The question here is at which pressure the density of Zr2Ti3N5 (C2/m) reaches 6.179 g/cm³, within 0.008 g/cm³. We answer it with MACE-MPA-0 calculations in MACE 0.3.16. Runs can be done at 0, 1.5, 3 and 4.5 GPa, but not at any setting in between or beyond.

A first calculation at 3 GPa yields 6.196 g/cm³. The value we have is too high, and we know that pressure raises the density. That points us to 1.5 GPa. This run gives 6.158 g/cm³. We stop here without a hit. The results for 1.5 GPa and 3 GPa bracket 6.179 g/cm³, and no setting lies between these two. Neither is within the tolerance. The closer one is 3 GPa, giving 6.196 g/cm³, and a straight-line estimate puts the target at about 2.3 GPa.